### Search among crystals of space group Cm that contain arsenic for a target longitudinal speed of sound

The question was which of 10 crystals of space group Cm that contain arsenic had a longitudinal speed of sound of 4.9 km/s, within 0.1 km/s. It was answered by PBEsol calculations in VASP 6.6.1, one candidate after another.

For each candidate, the mean nearest-neighbour distance from earlier calculations is given here.

\begin{tabular}{lr}
\hline
candidate & mean nearest-neighbour distance (Å) \\
\hline
Al2GaCd3As3Se3 & 2.4846 \\
B3SbAsP & 2.0235 \\
Ga3SbAsP & 2.4213 \\
In3SbAsP & 2.6107 \\
AlGa2As3 & 2.4529 \\
Al3InSbAs3 & 2.5030 \\
Al3SbAsP & 2.4371 \\
Ga4Sb2AsP & 2.4599 \\
Al5Sb3AsP & 2.4939 \\
Ga5Sb4As & 2.5716 \\
\hline
\end{tabular}

Candidates were chosen using a trend seen in earlier results for crystals of space group Cm that contain arsenic, where a larger mean nearest-neighbour distance mostly came with a lower longitudinal speed of sound. The search began with Ga4Sb2AsP, whose longitudinal speed of sound came out as 4.6 km/s. The result was below the target, and the next candidate was chosen with a smaller mean nearest-neighbour distance. This was Ga3SbAsP (2.4213 Å), which gave 4.9 km/s. The value was within the tolerance, so this crystal was taken as the result of the search.